## Finding the pressure that gives MgPbS2 (P3m1) a target minimum direct gap

Target: a minimum direct gap of 2.1 eV for MgPbS2 (P3m1), within 0.1 eV. Setting varied: pressure. Each run is calculated with GLLB-SC in GPAW. The crystal structures were relaxed beforehand with a different method, r2SCAN. Only the settings 0, 2, 4 and 8 GPa are supported for runs.

The first run, at 0 GPa, gives 3.0 eV. With the first run at an end of the range and its value too high, only one direction is left to explore. The workflow continues with 2 GPa: 2.7 eV. The direction was right, the step too small. Continuing to 8 GPa gives 2.1 eV. The target of 2.1 eV is met within the tolerance after three runs.

The table below lists all runs described above, in the order in which they were made.

| pressure (GPa) | minimum direct gap (eV) |
|---|---|
| 0 | 3.0 |
| 2 | 2.7 |
| 8 | 2.1 |